## Which of the point defects in crystals that contain carbon has the change in volume per atom we want

The task is to find, among 13 point defects in crystals that contain carbon, a crystal with a change in volume per atom of −1.7 %, to within 0.2 %, calculating one candidate at a time with PET-MAD-S 1.6 in UPET. From earlier calculations we already know the distance to the site's neighbours of each candidate, which is listed here:

\begin{tabular}{lrrr}
\hline
candidate & crystal structure & defect & mean distance to neighbours (Å) \\
\hline
C & diamond & N-doped, cell of 54 atoms & 1.56 \\
Hf3CN2 & P-3m1 & 16.7\% Pb & 2.89 \\
TaSiC2 & P6\_3mc & B-doped, cell of 32 atoms & 1.81 \\
Zr4CN3 & R-3m & Sc-doped, cell of 32 atoms & 2.33 \\
Hf2Ti3C2N3 & R3m & 11.1\% Cl & 2.47 \\
Si7C & P-43m & P-doped, cell of 32 atoms & 2.36 \\
Hf4CN3 & Pm-3m & Ge-doped, cell of 32 atoms & 2.46 \\
Ag2CO3 & P2\_1/m & Mg-doped, cell of 36 atoms & 1.99 \\
Ta4WC5 & R-3m & B-doped, cell of 40 atoms & 2.22 \\
SiPbC2 & R3m & 25\% Bi, −1\% biaxial strain in the (0001) plane & 2.25 \\
Si3GeSnC3 & P3m1 & 8.33\% N & 2.11 \\
SiC & R-3m & P-doped, cell of 28 atoms & 1.85 \\
VC & rock salt & Nb-doped, cell of 32 atoms & 2.14 \\
\hline
\end{tabular}

So, going by earlier results for point defects in crystals that contain carbon, a larger distance to the site's neighbours mostly means a larger change in volume per atom, and that is how the candidate is chosen.

Beginning with Mg-doped Ag2CO3, we get a change in volume per atom of 0.8 %. We're above the target, so we pick B-doped TaSiC2, whose distance to the site's neighbours of 1.81 Å is smaller. That gives −1.7 %. So this is the crystal we were looking for.